# Finding a target transverse speed of sound among crystals that contain zinc

The goal is a transverse speed of sound of 3.368 km/s, with a tolerance of 0.060 km/s. We go through 13 crystals that contain zinc one at a time and calculate the transverse speed of sound with PBEsol in Quantum ESPRESSO.

The following table lists the volume per atom for each candidate, taken from earlier calculations.

| candidate | volume per atom (Å³) |
|---|---|
| RbZnF3 (cubic perovskite) | 13.8 |
| ZnO (wurtzite) | 11.8 |
| MgZnO2 (Cm) | 11.8 |
| ZnCd2HgSe4 (P-4m2) | 26.8 |
| Zn4TeS3 (P3m1) | 21.2 |
| MgZn3Te4 (P-43m) | 29.3 |
| ZnAu3 (Cu3Au type) | 16.2 |
| CdZnS2 (P3m1) | 21.9 |
| ZnCd3S4 (P-43m) | 23.3 |
| ZnHgSe2 (P3m1) | 25.5 |
| ZnHgSe2 (P-4m2) | 25.4 |
| CaZnC2O6 (R-3) | 10.6 |
| Zn2TeSe (P3m1) | 25.1 |

Among crystals that contain zinc, a larger volume per atom mostly goes with a lower transverse speed of sound, according to earlier results. The search uses this to choose among the candidates.

A calculation on ZnHgSe2 (P3m1) opens the search and returns 1.647 km/s. This is too low, so the next candidate has a smaller volume per atom: CaZnC2O6, at 10.6 Å³. It gives 3.379 km/s. This crystal is the one the search looks for, so the search ends here.